Goal: the biaxial strain in the (0001) plane where Zn2SeS (P3m1)'s mean nearest-neighbour distance comes to 2.3924 Å, within 0.0010 Å. Calculations are done with Stillinger-Weber in LAMMPS. Runs are possible only at -1.5, 0, +1.5 and +3 %.

We begin at 0 % and get 2.3827 Å. The current value is too low. Physics tells us that stretching a crystal usually moves its atoms apart. This points to +1.5 %, which gives 2.3925 Å. The result is close enough to 2.3924 Å. The search ends after two runs.